### Choosing a crystal with a set band gap from a group of crystals that contain nitrogen

This search looked for a crystal among 11 crystals that contain nitrogen with a band gap of 5.85 eV, within 0.20 eV. The band gap was computed one candidate at a time, with HSE06@PBE in GPAW. The atomic positions and cell shapes came from an earlier relaxation with PBE.

The mean atomic mass of each candidate was already known and is listed in the following table.

| candidate | mean atomic mass (u) |
|---|---|
| H4NF (P6_3mc) | 6.17 |
| Y2AlBN4 (Cm) | 33.95 |
| AlGaSb2N4 (Pm) | 49.53 |
| Al7InN8 (P3m1) | 25.98 |
| Sr2IN (R-3m) | 79.04 |
| Ca6BiSbN2 (Fm-3m) | 59.92 |
| AlGaN2O8 (C2) | 21.06 |
| Si3N4 (P6_3/m) | 20.04 |
| ZrSi5N8 (Pm) | 24.55 |
| CaZnIN (R3m) | 61.59 |
| NaAgN2O4 (Cm) | 27.86 |

Earlier results for crystals that contain nitrogen showed that those with a higher mean atomic mass mostly had a smaller band gap, and this was used to guide the choice of candidates. The first calculation was for NaAgN2O4, and the result was 3.62 eV. Since the result was below the target, I moved to a lower mean atomic mass and took H4NF (6.17 u). This gave 7.96 eV. A straight line through the last two results put the target at a mean atomic mass of about 16.72 u. Of the remaining candidates, Si3N4 came closest, with 20.04 u, and it gave 5.72 eV. The result was within the tolerance, so this crystal was the one looked for.